## Setting the mean nearest-neighbour distance of Ni (fcc) through the thickness of a film with (111) faces

This section finds the thickness of a film with (111) faces that gives Ni (fcc) a mean nearest-neighbour distance of 2.4717 Å. The tolerance is 0.0007 Å. EAM calculations in LAMMPS 22 Jul 2025 are used. Calculations can be done at 4.1, 10.2, 16.2 and 22.3 Å only.

At 22.3 Å, the first run gives 2.4857 Å. The search started at an end of the range. That result is too high. The remaining settings all lie on one side. We run 10.2 Å next and obtain 2.4817 Å.

The direction was right, the step too short. We continue to 4.1 Å and get 2.4717 Å. This value is within the tolerance of the target. The search took three runs in total.